**Longitudinal speed of sound as a selection criterion for crystals that contain silicon**

This section describes a search among 10 crystals that contain silicon for a longitudinal speed of sound of 6.417 km/s, with a tolerance of 0.100 km/s. Calculations are performed with SevenNet-l3i5 in SevenNet, one candidate at a time. The following table gives the known mean atomic mass of every candidate.

| candidate | structure | mean atomic mass (u) |
|---|---|---|
| ZrSi4C5 | I-4 | 26 |
| V2CoNiSiGe | I2_12_12_1 | 53 |
| SiSn | P3m1 | 73 |
| NbSiC2 | P3m1 | 36 |
| Si3Ge3N8 | R3 | 30 |
| Zr2NbSiO8 | Cmmm | 36 |
| CaCdSi2O6 | C2/c | 30 |
| BaMg4Si3 | P4/mmm | 40 |
| NbW3Si6Ge2 | C2/m | 80 |
| Hf2CoNi3Si4 | C222 | 70 |

Among crystals that contain silicon, earlier results show that the longitudinal speed of sound is mostly lower where the mean atomic mass is higher. The candidates are chosen with this in mind. The calculation of Zr2NbSiO8 is carried out first and gives 8.095 km/s. A higher mean atomic mass is sought in the next candidate because the last result lies above the target. This leads to V2CoNiSiGe, with 53 u, which gives 6.472 km/s. This is within the tolerance around the target of 6.417 km/s, so this crystal is the one sought. The search is ended after two runs.